Using LDA in GPAW 26.7.0, we search for the pressure that gives MgHgS2 (P-4m2) a volume per atom of 22.671 Å³, within 0.070 Å³. At settings other than 0, 1, 2 and 4 GPa, no runs could be done.

The first run, at 4 GPa, gives 21.880 Å³. Up to this point the value was too low. It is known that pressure lowers the volume per atom, so the search moved to 2 GPa and obtained 22.479 Å³.

A linear estimate from the last two runs puts the target at about 1.4 GPa, so the next run is at 1 GPa, the nearest setting available. It gives 22.808 Å³. No available setting meets the target. The results for 1 GPa and 2 GPa enclose 22.671 Å³, yet both lie outside the tolerance. Of these, 1 GPa comes closest with 22.808 Å³. Interpolating in a straight line gives about 1.4 GPa for the setting that would match.